**On locating a prescribed shear modulus among crystals that contain calcium**

A shear modulus of 25 GPa, within 2 GPa, is to be found among 9 crystals that contain calcium. Calculations with PET-OMat-S in UPET are carried out for one candidate at a time.

The volume per atom of each candidate is known from earlier calculations and is listed in the table below.

| candidate | volume per atom (Å³) |
|---|---|
| CaTiB4C4 (P4/m) | 9.406 |
| Ca2BiBr (P-6m2) | 34.456 |
| CaZn3Ga (I4mm) | 19.475 |
| Ca2Sn (antifluorite) | 36.132 |
| CaHfAg2Sn4 (P4/mmm) | 23.197 |
| CaO (rock salt) | 14.172 |
| Na3CaYS4 (P-43m) | 27.531 |
| Ca2Mg2ScHfGe4 (Amm2) | 21.250 |
| BaCaMg4Bi4 (P2/m) | 33.069 |

The choice is guided by a trend seen in earlier results for crystals that contain calcium: among them, a larger volume per atom mostly goes with a lower shear modulus. For the first candidate, Ca2BiBr, the calculation gives 5 GPa. To raise the result, a crystal with a smaller volume per atom is required, and Na3CaYS4, with 27.531 Å³, is selected. It gives 14 GPa. From a straight line through the two most recent results, a volume per atom of about 19.067 Å³ is expected to meet the target. The next candidate is CaZn3Ga, whose volume per atom of 19.475 Å³ comes closest, and the result is 20 GPa. A straight line through the last two points meets the target at a volume per atom of about 12.762 Å³. The candidate nearest to this among those left is CaO (14.172 Å³), which gives 72 GPa. For a target of 25 GPa, the results and the rule of the search point to a volume per atom between 14.172 Å³ and 19.475 Å³. None of the candidates not yet computed has a volume per atom in this range, and the search was therefore concluded after four runs. The closest result was that of CaZn3Ga, at 20 GPa.